## Which of the crystals of space group P3m1 has the longitudinal speed of sound we want

Among 15 crystals of space group P3m1, I searched for one with a longitudinal speed of sound of 2.86 km/s, within 0.20 km/s. The calculations used MACE-MPA-0 in MACE, one candidate per run. This table lists the known mean atomic mass of every candidate.

<table>
<tr><th>candidate</th><th>mean atomic mass (u)</th></tr>
<tr><td>Hg3TeSeS</td><td>140.07</td></tr>
<tr><td>Cd3Hg3SeS5</td><td>98.19</td></tr>
<tr><td>Si7SnC8</td><td>25.71</td></tr>
<tr><td>ZnHgSe2</td><td>105.98</td></tr>
<tr><td>ZnCdHgSe3</td><td>102.55</td></tr>
<tr><td>ZrHf2VN4</td><td>69.40</td></tr>
<tr><td>TiNbN2</td><td>42.20</td></tr>
<tr><td>NdMn6Si3Ge3</td><td>59.69</td></tr>
<tr><td>AlCoCu</td><td>49.82</td></tr>
<tr><td>ZrNb2VN4</td><td>48.00</td></tr>
<tr><td>MgZnCdSe3</td><td>73.17</td></tr>
<tr><td>ZrHfNb2N4</td><td>63.94</td></tr>
<tr><td>CoCu3Pt2</td><td>106.62</td></tr>
<tr><td>InAlSb2</td><td>96.33</td></tr>
<tr><td>MgZn2HgO4</td><td>52.46</td></tr>
</table>

Among crystals of space group P3m1, a higher mean atomic mass mostly goes with a lower longitudinal speed of sound. That is what earlier results show. It guided my choice here.

I started with ZnHgSe2, which gives 3.24 km/s.

That is too high. So the next candidate has a higher mean atomic mass: CoCu3Pt2, at 106.62 u. It gives 4.58 km/s.

CoCu3Pt2 took the result further from the target. That shows the mean atomic mass is only a rough guide. Since the result is above the target, Hg3TeSeS is chosen next for its higher mean atomic mass of 140.07 u. Its result is 2.80 km/s.

This is the one. The search among the crystals stops here.